Matching a target elastic constant C11 among crystals that contain lithium

Among 10 crystals that contain lithium, which one reaches an elastic constant C11 of 29.2 GPa, within 3.0 GPa? Calculations with PBE in GPAW go through them one at a time.

Here is the mean nearest-neighbour distance for each candidate, taken from earlier calculations.

| candidate | mean nearest-neighbour distance (Å) |
|---|---|
| Li3Zn (Fm-3m) | 2.78 |
| NaLi4Ag3S4 (P-43m) | 2.61 |
| LiScSn (half-Heusler) | 2.74 |
| Na3Li3P2 (P3m1) | 2.69 |
| LiMgHg (half-Heusler) | 2.78 |
| LiAl5S8 (F-43m) | 2.34 |
| Li3Bi (P6_3/mmc) | 2.77 |
| LiGa2Ag (Heusler) | 2.79 |
| Li3LaBiP (P3m1) | 2.74 |
| LiInTe2 (P-4m2) | 2.78 |

For crystals that contain lithium, earlier data suggest the mean nearest-neighbour distance and the elastic constant C11 mostly move in opposite directions: a larger mean nearest-neighbour distance usually means a lower elastic constant C11. This steers the search. The first candidate is LiScSn, with an elastic constant C11 of 85.1 GPa. That is too high, so a crystal with a larger mean nearest-neighbour distance is next: Li3Zn, whose mean nearest-neighbour distance is 2.78 Å. It gives 26.9 GPa. That matches 29.2 GPa closely enough, so this crystal is the one.